Target mean nearest-neighbour distance search in crystals of four elements

Among 12 crystals of four elements, we look for a mean nearest-neighbour distance of 2.2881 Å, to within 0.0300 Å, running PET-MAD-S 1.6 in UPET 0.3.1 for one candidate after another. Each candidate's mean atomic mass is known in advance and listed below.

| candidate | structure | mean atomic mass (u) |
|---|---|---|
| Sc3Al2BN6 | P3m1 | 23.6 |
| Ti2NbCN2 | Immm | 38.1 |
| Si5Ge2SnC4 | Pm | 37.7 |
| Zn2InCd3Pt2 | I4mm | 121.6 |
| YAl2InN4 | Cmmm | 39.2 |
| TiAlWC | P-3m1 | 67.7 |
| BaZnAsF | P4/nmm | 74.2 |
| Zr3TaSi3Ge | Pm | 76.4 |
| SrCaPI | P4/mmm | 71.4 |
| Zr2GeSnO8 | Cmm2 | 41.8 |
| Mg3TeSeS | Imm2 | 51.9 |
| GaInAsP | P-4m2 | 72.6 |

For crystals of four elements, a higher mean atomic mass has mostly gone with a larger mean nearest-neighbour distance in earlier results. The choice is guided by that.

With Zr2GeSnO8 as the starting point, the result is 1.9771 Å. Below target, so the search moves to a higher mean atomic mass: TiAlWC at 67.7 u gives 2.2753 Å. The search ends here, after two runs: this crystal meets the target, 2.2881 Å.